## Selecting from crystals of two elements by their mean nearest-neighbour distances

The search concerns 14 crystals of two elements, and the goal is a mean nearest-neighbour distance of 2.747 Å, within 0.030 Å. With r2SCAN-L in VASP, the candidates are calculated one at a time. Already available for all candidates is the mean atomic mass, listed in the following table.

| candidate | structure | mean atomic mass (u) |
|---|---|---|
| Ti3Ga | Cu3Au type | 53.3 |
| HfCo | CsCl type | 118.7 |
| Nb3Pt | Pm-3n | 118.4 |
| SiC | wurtzite | 20.0 |
| MoGe | P2_13 | 84.3 |
| VGe | P2_13 | 61.8 |
| HgS | rock salt | 116.3 |
| NbSi2 | Cmcm | 49.7 |
| Ti2N | rutile | 36.6 |
| In3Cu2 | P-3m1 | 94.3 |
| CrP | NiAs type | 41.5 |
| Al3Cu2 | P-3m1 | 41.6 |
| Ga7In | I4/mmm | 75.4 |
| MoSi2 | Cmcm | 50.7 |

Previous results for crystals of two elements indicate that a higher mean atomic mass mostly comes with a larger mean nearest-neighbour distance. Candidates are chosen with this in mind.

1. For Ti2N, the first candidate, the calculation gives 2.073 Å.
2. With the last value too low, HgS is taken next, as its mean atomic mass (116.3 u) is higher. The calculation yields 2.783 Å.
3. The result lies above the target. The next candidate therefore has a lower mean atomic mass, namely In3Cu2 at 94.3 u, and gives 2.750 Å.

Since this falls within the tolerance, the search is complete and this crystal is the answer.